Calculations with PET-OMAD-S in UPET are used to find out at which pressure the longitudinal speed of sound of ZnPt (P4/mmm) equals 4.44 km/s, to within 0.02 km/s. Calculations are possible at 0, 2.5, 5 and 7.5 GPa. Settings in between these values are not covered.

The first run, at 0 GPa, gives 4.22 km/s. The first run used the setting at one end of the available range, and its result was too low. Only settings on one side of it remain, so the next run uses 2.5 GPa, which gives 4.33 km/s. From the last two runs, a linear estimate puts the target at about 5.0 GPa. The run is made at 5 GPa, the nearest available setting, and gives 4.43 km/s. With this result inside the tolerance, the workflow stops, having used three runs in total.